This workflow looks for the pressure that brings the band gap of Al2Ga2Se3S (P3m1) to 0.67 eV, allowing a deviation of 0.03 eV, and answers the question with PBE+D3(BJ) calculations in ABINIT 10.8.3. Calculations are limited to a fixed set of settings, namely 0, 1.5, 3 and 6 GPa.

A first calculation at 0 GPa yields 1.06 eV. With the starting setting at the edge of what is available and its result above the target, the search can only proceed in one direction. It moves to 1.5 GPa, where the calculation returns 0.89 eV. Drawing a straight line through the two most recent results puts the target near 3.4 GPa, so the next run uses the closest available setting, 3 GPa, and obtains 0.77 eV. The value approached the target but did not reach it, so the next run is made further along, at 6 GPa, giving 0.61 eV. Because the results for the neighbouring settings 3 GPa and 6 GPa bracket the target of 0.67 eV without either lying within the tolerance, no setting is selected. The nearer one is 6 GPa, which gives 0.61 eV. A straight line through both results meets the target at approximately 4.9 GPa.